**Which share of Ge replaced by Hf gives Si3Ge3N8 (Imm2) the wanted formation energy**

Search over the share of Ge replaced by Hf for Si3Ge3N8 (Imm2), target formation energy -0.644 eV/atom, tolerance 0.030 eV/atom. Method PBEsol, program VASP. Available settings for the runs: 0, 33.3, 66.7 and 100 %. No other values can be run.

First run at 100 %: -1.237 eV/atom.

The starting setting was the end of the available range, and its value was too low. The search can move in one direction only. Next: 66.7 %, giving -0.965 eV/atom.

From a linear estimate through the last two points, the target lies at about 27 %. The nearest setting available is 33.3 %, which gives -0.767 eV/atom.

A straight line through the last two runs reaches the target at about 13 %. Nearest available setting 0 %: -0.636 eV/atom.

The target was -0.644 eV/atom, and this result is within tolerance. Done.